### Searching among point defects in crystals that contain indium for a crystal with a given maximum gap near the Fermi level

Problem: which of 9 point defects in crystals that contain indium has a maximum gap near the Fermi level of 1.07 eV, within 0.04 eV? I calculate the maximum gap near the Fermi level with PBE in VASP, one candidate at a time.

I start from the distances to the site's neighbours found in earlier calculations, listed here for each candidate.

```
candidate,crystal structure,defect,mean distance to neighbours (Å)
Al3InN4,Pm-3m,"Ti-doped, cell of 32 atoms",2.065
Al2GaInP4,P-4m2,12.5% Bi,2.663
Sc2AlInN4,Cm,12.5% Hf,2.231
Ga2InAsP2,I-4m2,"Ge-doped, cell of 30 atoms",2.454
In2S3,R-3c,"Pb-doped, cell of 30 atoms",2.827
GaInO3,R-3,"Sn-doped, cell of 40 atoms",2.109
InP,zinc blende,3.7% Sn,2.600
Sc5InN6,Cmmm,"O-doped, cell of 24 atoms",2.326
ScInN2,P-3m1,"Ge-doped, cell of 36 atoms",2.131
```

Earlier results for point defects in crystals that contain indium show that those with a larger distance to the site's neighbours mostly have a smaller maximum gap near the Fermi level. I use this to choose the next candidate.

For InP with 3.7% Sn, my first candidate, I obtain 0.32 eV. The value is too low, so the next candidate is Sc2AlInN4 with 12.5% Hf, with a smaller distance to the site's neighbours of 2.231 Å. It yields 1.26 eV. I draw a straight line through the last two results. It meets the target at a distance to the site's neighbours near 2.306 Å, so I take O-doped Sc5InN6, with 2.326 Å, and get 0.48 eV. Result of the search: none. With the rule I applied and the values obtained in three runs, the wanted distance to the site's neighbours should be between 2.231 Å and 2.326 Å. I checked the untried candidates, and none of them has a distance to the site's neighbours in that range. The nearest of the computed results belongs to Sc2AlInN4 with 12.5% Hf, at 1.26 eV.